Looking through films that contain tin for a target surface energy

Finding which of the 8 films that contain tin has a surface energy of 0.61 J/m², within 0.04 J/m², meant calculating the candidates one after the other, which I did with rigid-ion Morse in LAMMPS 22 Jul 2025. From earlier calculations, the mean nearest-neighbour distance of each candidate is already known, as the table below shows.

```
candidate,crystal structure,film,mean nearest-neighbour distance (Å)
MgSnO3(001),C2/m,18.1 Å,1.98
Sr2TiSnO6(100),P4/mbm,8.5 Å,2.04
Ge2SnO6(001),C2/c,5.3 Å,1.79
Mg2SnO4(100),Pbam,13.0 Å,2.00
Si2SnO6(001),C2/c,5.1 Å,1.65
SnO2(110),rutile,6.7 Å,1.98
Ba2SnO4(001),I4/mmm,13.3 Å,2.27
TiSnO4(110),I4_1md,9.5 Å,1.92
```

Since earlier results for films that contain tin show that a larger mean nearest-neighbour distance mostly comes with a lower surface energy, I let this guide the choice.

To begin with I took SnO2(110), which gave 1.83 J/m². Since the result was above the target, I moved to Ba2SnO4(001), with a larger mean nearest-neighbour distance of 2.27 Å, and got 0.62 J/m². This time the result was 0.62 J/m² for Ba2SnO4(001), close enough to 0.61 J/m², and two runs had been enough.